Which of 14 crystals that contain selenium has a volume per atom of 19.470 Å³, within 0.500 Å³? The volume per atom is calculated with LDA in CP2K, one candidate at a time.

The mean atomic mass of every candidate is known beforehand:

```
candidate	structure	mean atomic mass (u)
InSbTe2Se	R3m	114.15
MnSbSe2I	C2/m	92.31
In2SnTe2Se2	R3m	108.78
ZrSiSe	P4/nmm	66.09
Y5AsTe3Se3	P3m1	94.93
ZnCdSeS	Pmm2	72.21
Cd5HgTeSe5	P3m1	107.09
CuSbSe2	P3m1	85.81
Bi2Te2Se	R-3m	150.43
Zn4SeS3	Cm	54.58
SbAsSe3	R3m	86.72
AlTlSeS	R3m	85.60
InAs3Se3S3	R3m	67.27
CsKSe	half-Heusler	83.66
```

Among crystals that contain selenium, a higher mean atomic mass mostly goes with a larger volume per atom, according to earlier results. The search uses this as a guide.

First comes Cd5HgTeSe5, with a volume per atom of 28.624 Å³.

The value lies above the target, so the next candidate needs a lower mean atomic mass. InAs3Se3S3, with 67.27 u, gives 20.926 Å³.

A straight line through the last two results puts the target at a mean atomic mass of about 59.74 u. Of the remaining candidates, Zn4SeS3 comes nearest, with 54.58 u, and gives 19.462 Å³.

That matches the target of 19.470 Å³, so this is the crystal sought. The search stops here.